**Search over thickness of a film with (110) faces for a set electron affinity of MgO (rock salt)**

The electron affinity of MgO (rock salt) should come to 3.159 eV (tolerance 0.030 eV). The thickness of a film with (110) faces is varied, and each setting is calculated with PBEsol in VASP 6.6.1. Calculations are limited to 4.5, 8.9, 13.4 and 17.9 Å.

At 8.9 Å the result is 2.619 eV. The value is below the target. To learn the direction, 17.9 Å is tried next and gives 2.494 eV.

Wrong direction. The next run goes to the other side, 4.5 Å, and gives 3.171 eV. Target reached, and the search ends after three runs.